We look among 13 crystals of space group Pm that contain nitrogen for one with a density of 9.616 g/cm³, within 0.100 g/cm³. The candidates are calculated one after the other with PBE, using VASP 6.6.1. The candidates, with their known mean atomic mass, are listed in the following table.

| candidate | mean atomic mass (u) |
|---|---|
| Ga4AsN3 | 49 |
| La3AlN4 | 62 |
| AlGa3N2 | 44 |
| MgSi3N | 25 |
| ZrTa2N4 | 73 |
| Al4N3 | 21 |
| ScAl3N4 | 23 |
| Ca2Sn2N | 66 |
| Al4As3N | 43 |
| CaGe3N | 54 |
| AlN | 20 |
| AlSi11N15 | 20 |
| ZrNb2N4 | 48 |

Since earlier results for crystals of space group Pm that contain nitrogen show the density mostly to be higher when the mean atomic mass is higher, the candidates are chosen with this in mind.

The search begins with CaGe3N, for which the calculation gives 5.026 g/cm³. As the result lies below the target, the next choice is ZrTa2N4, with a higher mean atomic mass of 73 u. It gives 9.616 g/cm³. This is the crystal that was sought, so the search stops after two runs.